**Searching among crystals of three elements for a given Debye temperature**

The question addressed here is which of 14 crystals of three elements has a Debye temperature of 477 K, within 20 K. The Debye temperature is calculated with PET-OMAD-S in UPET for one candidate at a time.

Earlier calculations have already provided the mean nearest-neighbour distance for every candidate, and these values are collected below.

| candidate | structure | mean nearest-neighbour distance (Å) |
|---|---|---|
| CsPbBr3 | cubic perovskite | 3.180 |
| Ga2InP3 | I-4m2 | 2.395 |
| Li3SbO4 | Pmn2_1 | 1.919 |
| Sn4Sb3As | Pm-3m | 3.001 |
| ZrTaN2 | P-6 | 2.150 |
| Al2InN3 | P3m1 | 1.925 |
| Nb2CuRu | P4/mmm | 2.713 |
| TaCu3Te4 | P-43m | 2.592 |
| LiIn2Pd | Heusler | 2.821 |
| CsBiTe2 | R-3m | 3.302 |
| GaB2Sb3 | P3m1 | 2.324 |
| AlIn3Sb4 | P-4m2 | 2.765 |
| Al4AsP3 | I-42m | 2.379 |
| LuPO4 | I4_1/amd | 1.672 |

Among crystals of three elements, a larger mean nearest-neighbour distance has mostly gone together with a lower Debye temperature in earlier results, which provides a guide for the search.

The first crystal calculated is Ga2InP3, which gives 342 K. With the value too low, the next choice is Al2InN3, which has a smaller mean nearest-neighbour distance of 1.925 Å and gives 600 K. From a straight line through the last two results, the target should correspond to a mean nearest-neighbour distance of roughly 2.149 Å, and the nearest remaining candidate, ZrTaN2 with 2.150 Å, gives 551 K. The result is too high, so a candidate with a larger mean nearest-neighbour distance is needed, and Al4AsP3, at 2.379 Å, gives 465 K. With this result, the crystal in question is identified as the one that was sought, after four runs in total.